PBE+U calculations in VASP 6.6.1, one candidate at a time, seek a formation energy of -2.40 eV/atom (within 0.05 eV/atom) among 9 crystals of space group P6_3mc.

The table gives the mean atomic mass, already known, for every candidate.

```
candidate   mean atomic mass (u)
Na3CoAg3O4                 46.86
Mn3HgOF6                   45.04
Na3FeAg3O4                 46.58
K6MnO4                     32.14
MgV3CdO8                   32.12
Na3Tl3FeO4                 72.90
NaVBe4O7                   17.07
Na2TaMn3O8                 37.12
K6CoO4                     32.50
```

The choice is guided by earlier results for crystals of space group P6_3mc: where the mean atomic mass is higher, the formation energy is mostly higher as well.

1. The search starts with Na3Tl3FeO4, whose formation energy comes out as -1.15 eV/atom.
2. To bring the value down, Mn3HgOF6 with a lower mean atomic mass (45.04 u) is calculated next: -2.41 eV/atom.

With the result inside the tolerance of the target, this crystal is the one sought. The search took two runs.